The aim was an electronic permittivity of 6.32 for TaCu3S4 (P-43m), to within 0.02, by adjusting the biaxial strain in the (001) plane. The calculations used PBEsol in VASP. Calculations can only be run at the following settings: -1.6, -0.8, 0, +0.8 and +1.6 %.

At 0 %, the calculation gives 6.39. Because the result is too high and the trend is not yet known, I ran a second calculation at -0.8 %. The result was 6.49.

A straight line through the last two runs reaches the target at about +0.56 %. The nearest available setting is +0.8 %, which gave 6.31. This lies within the tolerance, so the search ends here.

The table that follows lists each of the runs described above, in the order in which they were carried out.

| strain (%) | electronic relative permittivity |
|---|---|
| 0 | 6.39 |
| -0.8 | 6.49 |
| 0.8 | 6.31 |